The question is which strain along [001] under uniaxial stress brings the minimum direct gap of GeB12C2 (Cm) to 4.0 eV, within 0.1 eV. Calculations with GLLB-SC in GPAW answer it. Before these calculations, each structure was relaxed with PBEsol. Runs are possible only at -2.4, -1.2, 0, +1.2 and +2.4 %.

First setting: 0 %. Result: 3.6 eV. This undershoots the target. A second setting, -2.4 %, tests the direction. The result is 4.0 eV. The value falls inside the tolerance. The search took two runs in all.